Our aim is a band gap of 1.49 eV for LiGaO2 (I4_1/amd), within 0.03 eV, by choosing the thickness of a film with (001) faces. We find the right setting through PBEsol calculations done with Quantum ESPRESSO 7.5. Calculations can be run only at the settings 4.3, 6.4, 8.5 and 10.7 Å.

We begin at 4.3 Å, which gives 0.91 eV. Since the first run sat at an extreme setting and gave too low a value, only one direction is left to search. The next run used 6.4 Å. It gave 1.31 eV. The direction was right, but the target is not yet reached. Going on to 8.5 Å, we obtain 1.48 eV. This is within the tolerance, so the search ends here.